**ZnGaTlO4 (R3m): setting the lattice parameter a by share of Ga replaced by Al**

Sought here is the share of Ga replaced by Al that gives ZnGaTlO4 (R3m) a lattice parameter a of 3.333 Å within 0.004 Å. The values come from MACE-MPA-0+D3(BJ) in MACE 0.3.16. Sampling is restricted to 0, 33.3, 66.7 and 100 %, with nothing in between.

First run: 0 %, giving 3.409 Å.
Too high: that was the outcome of the first run, made at the end of the available range. With the search now confined to one side, 66.7 % is tried next and gives 3.360 Å.
Moving further in the same direction, a run at 100 % yields 3.336 Å.
This falls within the tolerance, so the search for 3.333 Å ends with three runs.